Goal: an effective electron mass of 0.540 mₑ, within 0.040 mₑ, among 16 crystals of four elements. Candidates are run singly with r2SCAN in GPAW. Earlier calculations provide the following minimum direct gaps for the candidates.

| candidate | minimum direct gap (eV) |
|---|---|
| Sr2WTeO8 (I-4) | 3.789 |
| SrSn2PbO6 (Fm-3m) | 2.363 |
| LuYSi2O7 (C2/c) | 5.381 |
| ZrSi2GeO8 (C2) | 5.295 |
| Si4GeSnN8 (Pm) | 3.458 |
| Mg3Si2GeN6 (P31m) | 1.467 |
| Al2AgAsSe2 (I-4m2) | 1.406 |
| Y2CdP2Br2 (R3m) | 0.845 |
| LaYIn2O6 (P3m1) | 2.086 |
| ZrTi2GeO8 (Cm) | 3.346 |
| ZrSi4GeN8 (I-4) | 2.977 |
| MgSnTeSe (P3m1) | 0.506 |
| KLaZr2O6 (Amm2) | 4.027 |
| Ba2ZnTeO6 (Fm-3m) | 1.603 |
| Cs2LiVS4 (Fddd) | 1.875 |
| MgPb4Se2S3 (Cm) | 1.325 |

Earlier results for crystals of four elements show that those with a larger minimum direct gap mostly have a larger effective electron mass. This guides the choice of the next candidate. SrSn2PbO6 is calculated first and gives 0.255 mₑ. ZrTi2GeO8 follows, chosen for its larger minimum direct gap of 3.346 eV. Result: 1.202 mₑ. A straight line through the last two results puts the target at a minimum direct gap of about 2.659 eV. Closest among those left is ZrSi4GeN8 (2.977 eV), which gives 0.506 mₑ. That meets the target within the tolerance. This crystal is the one sought, and the search ends here.